# A target effective electron mass among crystals that contain sulfur

Which of the 11 crystals that contain sulfur has an effective electron mass of 0.172 mₑ, within 0.010 mₑ? We calculate the effective electron mass of one candidate after another with LDA in VASP. Earlier calculations provide the minimum direct gap for each of the candidates, which we collect in the table below.

| candidate | structure | minimum direct gap (eV) |
|---|---|---|
| NaTaSO2 | P4/mmm | 1.29 |
| ZnPb2SeS2 | Cm | 0.98 |
| BeSO4 | I-4 | 7.31 |
| SiPbS4 | P-4m2 | 0.50 |
| Cd4SnSeS4 | I-4m2 | 0.79 |
| W2Se3S | P3m1 | 1.37 |
| Mg3Zn5S8 | Pm | 2.35 |
| ZnIn2Se2S2 | Cmm2 | 0.95 |
| Li2In2Se3S | C2 | 1.66 |
| Cd4PbSeS4 | I-4m2 | 0.98 |
| Mg2Hg2Te2SeS | Pmm2 | 0.41 |

To decide which candidate to try, we rely on earlier results for crystals that contain sulfur, in which those with a larger minimum direct gap mostly also have a larger effective electron mass. We start with Mg2Hg2Te2SeS and obtain an effective electron mass of 0.067 mₑ. Since the result is below the target, we turn to a crystal with a larger minimum direct gap, namely Li2In2Se3S (1.66 eV). It gives 0.215 mₑ. A linear estimate based on the last two results gives a minimum direct gap of about 1.30 eV, and NaTaSO2, with 1.29 eV, is closest among the remaining candidates. Its result is 0.257 mₑ. This goes against the rule of thumb, since NaTaSO2 lands further from the target. Other things than the minimum direct gap matter too, and the search carries on. Since the result is above the target, we turn to a crystal with a smaller minimum direct gap, namely SiPbS4 (0.50 eV). It gives 0.151 mₑ. A straight line through the last two results puts the target at a minimum direct gap of about 0.66 eV. Of the candidates left, Cd4SnSeS4 comes nearest with 0.79 eV, and it gives 0.173 mₑ. This is the crystal we were looking for, so the search ends here after five runs.